The question: at which biaxial strain in the (001) plane does the band gap of Si2Ge3SnN8 (Pm) reach 2.709 eV, within 0.030 eV? Calculations with r2SCAN in GPAW answer it. Only the settings 0, +1.2, +2.4 and +3.6 % are open to us.

We begin at 0 %. The result is 2.825 eV.
The first run used an extreme setting. Its value is too high. Only settings on one side remain. The next run uses +2.4 %. It gives 2.534 eV.
Draw a straight line through the last two results. It meets the target near +1.0 %. We run the nearest setting, +1.2 %, and get 2.717 eV.
This meets the target within the tolerance. The search took three runs.